# Search among films that contain fluorine for a chosen electron affinity

This entry searches 12 films that contain fluorine for an electron affinity of 4.1 eV, within 0.1 eV. Each candidate is calculated in turn with LDA in Quantum ESPRESSO 7.5. PBE was used for the preceding structure relaxation.

Earlier calculations provide these values of the band gap:

```
candidate	crystal structure	film	band gap (eV)
KF(001)	–	14 Å, K at the surface	5.30
BaSrF4(11-20)	R-3m	8.6 Å	5.59
Cs2IF(11-20)	R-3m	9.6 Å	3.25
Ca2BrF3(010)	–	8 Å, Br at the surface	2.08
CaF2(010)	–	8 Å, F at the surface	5.48
K3Ag2F5(001)	–	14 Å, Ag at the surface	1.49
Ca2ClF3(010)	–	8 Å, Cl at the surface	3.11
Rb2K3F5(001)	–	14 Å, Rb at the surface	4.94
MgF2(100)	–	9 Å, F at the surface	6.14
Mg2ClF3(100)	–	9 Å, Cl at the surface	2.98
PbF2(111)	fluorite	10.4 Å	4.10
Ca2HF3(010)	–	8 Å, H at the surface	2.86
```

Earlier results for films that contain fluorine show that a larger band gap mostly goes with a smaller electron affinity. This guides the choice of candidates. The first candidate is BaSrF4(11-20). Its electron affinity comes out at 1.2 eV. The value falls short. Moving to a smaller band gap, the next candidate is Ca2BrF3(010) (2.08 eV). It gives 4.1 eV. This crystal is the one sought. The search ends.